The task is to find, among 9 crystals that contain hafnium, a crystal with a formation energy of -1.28 eV/atom. The tolerance is 0.04 eV/atom. The calculations use PBE+D3(BJ) in VASP, one candidate at a time.

For each candidate, earlier calculations provide the mean nearest-neighbour distance. The table collects these values.

| candidate | structure | mean nearest-neighbour distance (Å) |
|---|---|---|
| Hf2Pt3Se8S2 | P-3m1 | 2.542 |
| HfW2S6 | P3m1 | 2.451 |
| HfWMo2Te8 | Pm | 2.755 |
| HfTiSe3S | Pm | 2.527 |
| ZrHf2SnTe8 | P2/m | 2.886 |
| Hf2TiTa2Se10 | P3m1 | 2.613 |
| Hf3NbS8 | P2/m | 2.510 |
| HfSeS | P-3m1 | 2.601 |
| ZrHfV2S8 | P2/m | 2.412 |

Within crystals that contain hafnium, crystals with a larger mean nearest-neighbour distance mostly show a higher formation energy. This comes from earlier results. It guides which candidate we try.

The first candidate is ZrHf2SnTe8. Its formation energy comes out at -0.63 eV/atom.

This result is too high. A crystal with a smaller mean nearest-neighbour distance is tried next. That is Hf2TiTa2Se10, with a mean nearest-neighbour distance of 2.613 Å. It gives -1.05 eV/atom.

A linear estimate from the last two results points to a mean nearest-neighbour distance of about 2.463 Å. The closest remaining candidate is HfW2S6, with 2.451 Å. Its result is -1.06 eV/atom.

The result is too high. The search moves to a smaller mean nearest-neighbour distance. The next candidate is ZrHfV2S8, at 2.412 Å. It yields -1.25 eV/atom.

This crystal meets the target within the tolerance. No further candidates are needed.